# Co5RuW2 (Amm2): solving for the strain along [010] under uniaxial stress that yields a given transverse strain

The question here is at which strain along [010] under uniaxial stress the transverse strain of Co5RuW2 (Amm2) reaches −0.390 %, within 0.080 %. We answer it with LDA calculations in SIESTA 5.4.2. Calculations are possible at -3, -1.5, +1.5 and +3 %, and at no other settings.

Our first setting is +3 %, which gives −0.833 %.

We know that a crystal that is stretched in one direction usually shrinks across it. With the current value too low, the workflow steps to +1.5 % and obtains −0.407 %. This meets the target within the tolerance. The search took two runs in total.